Among 10 films with (001) faces, one with an electron affinity of 2.28 eV ± 0.10 eV is sought. Each candidate is calculated in turn, using PBE0@PBE in GPAW 26.7.0. The calculations use structures relaxed earlier with PBE. For each candidate, the band gap is already available from earlier calculations. Values are listed below.

\begin{tabular}{lrrr}
\hline
candidate & crystal structure & film & band gap (eV) \\
\hline
YNbO4(001) & P2/c & 8.0 Å & 6.26 \\
LaNbO4(001) & I4\_1/a & 5.9 Å & 7.07 \\
ZrHfO4(001) & P2\_1/c & 10.8 Å & 6.08 \\
Ta3N5(001) & Cmcm & 10.3 Å & 3.03 \\
ZrO2(001) & P2\_1/c & 5.3 Å & 6.58 \\
KF(001) & rock salt & 10.8 Å & 7.77 \\
RuTe2(001) & Pa-3 & 9.7 Å & 1.73 \\
SrMoO4(001) & I4\_1/a & 6.1 Å & 6.39 \\
KIO4(001) & I4\_1/a & 13.0 Å & 5.30 \\
SiO2(001) & P4\_12\_12 & 7.1 Å & 6.22 \\
\hline
\end{tabular}

Among films with (001) faces, a larger band gap mostly goes with a smaller electron affinity, according to earlier results. The search uses this.

Candidate 1, RuTe2(001): electron affinity 3.95 eV.

Too high. Next is KIO4(001), with the larger band gap of 5.30 eV, giving 4.24 eV.

Against the rule of thumb, KIO4(001) lies further from the target. So band gap does not decide alone. The search goes on. A candidate with a larger band gap should bring the value down. The next one is KF(001), whose band gap is 7.77 eV, and it gives 0.40 eV.

The last two results, joined by a straight line, place the target near a band gap of 6.56 eV. ZrO2(001), with 6.58 eV, is closest of those left. Result: 2.08 eV.

By a linear estimate from the last two results, the target lies at about 6.44 eV in band gap. Next is SrMoO4(001) (6.39 eV): 2.31 eV.

This crystal matches the target of 2.28 eV. The search ends after five runs.